# Searching films that contain cobalt for a given density of states near the Fermi level

We have 13 films that contain cobalt, and we want the one whose density of states near the Fermi level comes to 0.43 states/eV per atom, give or take 0.03 states/eV per atom. Each candidate gets its own LDA calculation in the unnamed code.

Earlier calculations give us the mean nearest-neighbour distance of every candidate, as listed here:

| candidate | crystal structure | film | mean nearest-neighbour distance (Å) |
|---|---|---|---|
| CoRe2W(10-10) | – | 9 Å, W at the surface | 2.577 |
| FeCo2Pt3(11-20) | – | 8 Å, Fe at the surface | 2.510 |
| CoGe(100) | C2/m | 11.3 Å | 2.318 |
| Co2MoB4(001) | Immm | 18.5 Å | 1.907 |
| Al2CoNi(110) | P4/mmm | 11.9 Å | 2.394 |
| Co2NiPt3(11-20) | – | 8 Å, Ni at the surface | 2.506 |
| Fe3CoNiPt(11-20) | P3m1 | 7.9 Å | 2.351 |
| Al2CoCu(010) | Cmmm | 14.0 Å | 2.384 |
| Co3Pd2PtO6(100) | – | 13 Å, O at the surface | 1.844 |
| LaCo2Ge(11-20) | R-3m | 6.1 Å | 2.345 |
| Co3Pd2PtSO5(100) | – | 13 Å, S at the surface | 1.903 |
| FeCo2Pt(010) | C2/m | 7.7 Å | 2.396 |
| TiCoNiSi6(100) | I4mm | 7.2 Å | 2.311 |

Earlier results give a useful rule for films that contain cobalt: where the mean nearest-neighbour distance is larger, the density of states near the Fermi level is mostly higher as well. We let this guide the choice.

We begin with LaCo2Ge(11-20). The calculation gives 0.82 states/eV per atom. Too high. Co2MoB4(001), whose mean nearest-neighbour distance is 1.907 Å, is smaller in mean nearest-neighbour distance and gives 0.35 states/eV per atom. With the value below the target, TiCoNiSi6(100) is tried next for its larger mean nearest-neighbour distance of 2.311 Å. The result is 0.42 states/eV per atom. So this crystal is the one we wanted, and we are done.